At which pressure would the mean nearest-neighbour distance of CsLuMn2O6 (P-6m2) come to 2.0768 Å, within 0.0010 Å? We answered this with PBE runs in VASP. Only the settings 0, 1.5, 3 and 6 GPa were accessible to the calculations.

At 0 GPa, the first result was 2.0892 Å. The result so far was too high. It is known that pressure usually brings the atoms closer together, so 3 GPa was chosen next and gave 2.0769 Å. It was within the tolerance, so the search stopped there.